Search over uniaxial strain along x for the pressure of Zr (hcp)

At which uniaxial strain along x does the pressure of Zr (hcp) reach 2.8 GPa, within 0.2 GPa? Calculations with PBEsol in the unnamed code answer this. The available settings are limited to -3, -2.5, -2, -1.5, -1, -0.5, +0.5, +1, +1.5, +2 and +3 %.

At -1 %, the first result is 1.0 GPa.

So far the value was too low. The next setting, -3 %, lies on the side indicated by the fact that stretching a crystal lowers the pressure in it. Its result was 2.9 GPa. The target of 2.8 GPa is met within the tolerance, and the search is complete.